The question is which of 12 films with (100) faces that contain nitrogen has an ionisation energy of 3.568 eV, within 0.100 eV. We calculate the ionisation energy one candidate at a time with PBE in Quantum ESPRESSO 7.5. Here is the band gap of each candidate, taken from earlier calculations:

```
candidate       crystal structure    film  band gap (eV)
YSc2InN4(100)               I-4m2   9.4 Å           0.89
YSc4N5(100)                  C2/m  14.1 Å           0.32
Ga3As2N(100)                 Imm2   5.7 Å           0.74
GaIn2As2N(100)               Imm2   7.8 Å           0.72
Al4N3F3(100)                   C2   8.2 Å           2.38
Si2CN4(100)                  Aea2   8.3 Å           3.65
Al2PN(100)                  P-4m2  12.4 Å           0.67
Sc5GaN6(100)                 C2/m  20.3 Å           0.24
AlGa2As2N(100)              I-4m2   3.8 Å           0.43
SiGeN2O(100)                 P2_1   4.8 Å           2.64
YAlGaN3(100)                 P2_1  15.3 Å           1.97
AlNO4(100)                    I-4   9.2 Å           2.73
```

Earlier results for films with (100) faces that contain nitrogen show that a larger band gap mostly goes with a higher ionisation energy. We use that to guide the choice.

Our first run is on Si2CN4(100), which gives 6.512 eV. Since the value is too high, we try YSc2InN4(100), which has a smaller band gap of 0.89 eV. Result: 3.727 eV. Above target, so on to Ga3As2N(100), where the band gap is smaller (0.74 eV). It gives 5.140 eV. The result for Ga3As2N(100) moved away from the target, against the rule of thumb, so band gap is clearly not the whole story. We carry on. Since the value is too high, we try Sc5GaN6(100), which has a smaller band gap of 0.24 eV. Result: 3.539 eV. So this is the one, and the search ends here.